Among 13 crystals of space group P4/mmm, which one reaches a bulk modulus of 296 GPa, within 5 GPa? We calculate the bulk modulus with PBE in the unnamed code, candidate by candidate. For each candidate, earlier calculations provide the volume per atom. These values are collected below.

```
candidate  volume per atom (Å³)
LaZnPt2                   19.64
Pt2SiGe                   15.42
SrCaTa2O6                 13.21
HfWC2                     11.35
Ba2TiSnO6                 13.78
Sn2SeS                    26.49
MnCdTe2                   26.76
K2RuMoO6                  12.15
K2TaVO6                   12.21
TiAu2MoO6                 12.12
NiSnPF                    17.43
Al2CoRh                   12.60
CaHf2PbO6                 14.19
```

Earlier results on crystals of space group P4/mmm help here. Where the volume per atom is larger, the bulk modulus is mostly lower. The next candidate is chosen on this basis.

The first candidate is TiAu2MoO6. Its bulk modulus comes out as 180 GPa. The result is too low. HfWC2 has a smaller volume per atom, namely 11.35 Å³. It comes out at 297 GPa. This crystal is the one sought. The search took two runs.